The target is a formation energy of −0.63 eV/atom, within 0.06 eV/atom, among 12 crystals that contain bromine. Each candidate is calculated in turn with PBEsol, using VASP 6.6.1. Below, the mean nearest-neighbour distance of each candidate is given as found in earlier calculations.

```json
[
  {"candidate": "NaLi3AgBr2Cl3 (Imm2)", "mean nearest-neighbour distance (Å)": 2.631},
  {"candidate": "Cu2BrCl (Amm2)", "mean nearest-neighbour distance (Å)": 2.507},
  {"candidate": "SrBr2 (fluorite)", "mean nearest-neighbour distance (Å)": 3.166},
  {"candidate": "K4BrCl3 (Im-3m)", "mean nearest-neighbour distance (Å)": 3.286},
  {"candidate": "Mg4AsBrCl4 (Amm2)", "mean nearest-neighbour distance (Å)": 2.506},
  {"candidate": "Cs2Ga2Br3Cl3 (Fmm2)", "mean nearest-neighbour distance (Å)": 2.747},
  {"candidate": "Rb2SnBr2Cl4 (I4/mmm)", "mean nearest-neighbour distance (Å)": 2.749},
  {"candidate": "PdPtBr4 (Pc)", "mean nearest-neighbour distance (Å)": 2.433},
  {"candidate": "NaBrO3 (R3m)", "mean nearest-neighbour distance (Å)": 1.829},
  {"candidate": "Li6BrClO2 (P4/mmm)", "mean nearest-neighbour distance (Å)": 2.096},
  {"candidate": "Cs3RbLi2In2Br12 (R3m)", "mean nearest-neighbour distance (Å)": 2.901},
  {"candidate": "LiCuBrF (P3m1)", "mean nearest-neighbour distance (Å)": 2.071}
]
```

Earlier results for crystals that contain bromine show that those with a larger mean nearest-neighbour distance mostly have a lower formation energy. This guides the choice among the candidates.

Li6BrClO2 comes first. Its formation energy is −1.83 eV/atom. With the result too low, NaBrO3 is chosen for its smaller mean nearest-neighbour distance of 1.829 Å. It returns −0.66 eV/atom. That value meets the target of −0.63 eV/atom, so this crystal is the one looked for.